For GaBPN (P3m1), runs with vdW-DF-C09 in SIESTA 5.4.2 search for the pressure that brings the Fermi velocity to 12.170 ×10⁵ m/s, within 0.010 ×10⁵ m/s. Runs are possible only at 0, 2, 4 and 6 GPa.

At 0 GPa, the first run gives 11.956 ×10⁵ m/s. A first run at the outermost setting fell short, giving a value that was too low. Settings on the opposite side are all that remain. At 2 GPa, the result is 12.059 ×10⁵ m/s. By a linear estimate, the target lies at about 4.2 GPa. Running at the nearest setting, 4 GPa, yields 12.122 ×10⁵ m/s. Following a straight line through the last two runs leads to about 5.5 GPa. At 6 GPa, nearest to that, the result is 12.163 ×10⁵ m/s. The target of 12.170 ×10⁵ m/s is met within the tolerance, and the search is complete after four runs.